A series of PBEsol calculations with the unnamed plane-wave code was used to identify the thickness of a film with (100) faces at which the mean nearest-neighbour distance of VReSi4 (C2/m) comes to 2.5113 Å, within 0.0005 Å. Calculations are available only at the following settings: 7.7, 11.5, 15.3 and 19.1 Å.

At 7.7 Å, the calculation gives 2.5031 Å.

The first run used the extreme setting and returned a value that was too low. This left settings on a single side of it, of which 15.3 Å was tried next. The result was 2.5110 Å. This agrees with the target of 2.5113 Å within the tolerance, and the search ends after two runs.